Here the goal is a change in volume per atom of 18.61 %, to within 0.10 %, and the candidates are 12 point defects in crystals that contain aluminium. Using EAM in LAMMPS 22 Jul 2025, we calculate them one at a time. Previous calculations provide a starting point: the distance to the site's neighbours of each candidate, shown here.

```
candidate,crystal structure,defect,mean distance to neighbours (Å)
Al4Cu,I4/mmm,"Ni-doped, cell of 25 atoms",2.748
AlFe3,Fm-3m,"Cu-doped, cell of 32 atoms",2.554
Al6Ag,C2/m,16.7% Pb,3.247
AlAg,P2/m,"Au-doped, cell of 32 atoms",2.863
AlPt3,Cu3Au type,"Pd-doped, cell of 32 atoms",2.772
Al5Cu2Ag5,P3m1,6.67% Pb,3.160
Al5Ag,P2/m,"Ti-doped, cell of 36 atoms",2.876
TiTaAl6,P4/mmm,"W-doped, +1% biaxial strain in the (001) plane, cell of 32 atoms",2.882
Ta2Al5Ag,P4/mmm,"Pt-doped, cell of 32 atoms",2.970
AlFeCo2,Heusler,"Ni-doped, cell of 32 atoms",2.510
AlPtMo6,Pm-3,"Au-doped, cell of 32 atoms",2.843
AlNiCuAg,F-43m,"Pb-doped, cell of 32 atoms",2.820
```

Among point defects in crystals that contain aluminium, a larger distance to the site's neighbours has mostly gone together with a larger change in volume per atom in earlier results. That helps decide which candidate to try.

Our first calculation, for Pb-doped AlNiCuAg, gives 3.58 %.

Since the value falls short, we look for a larger distance to the site's neighbours and choose Al5Cu2Ag5 with 6.67% Pb, with 3.160 Å. Its result is 3.60 %.

The value lies below the target. A crystal with a larger distance to the site's neighbours should help, so Al6Ag with 16.7% Pb (3.247 Å) is next, giving 18.68 %.

That settles it: this crystal is the one we were after.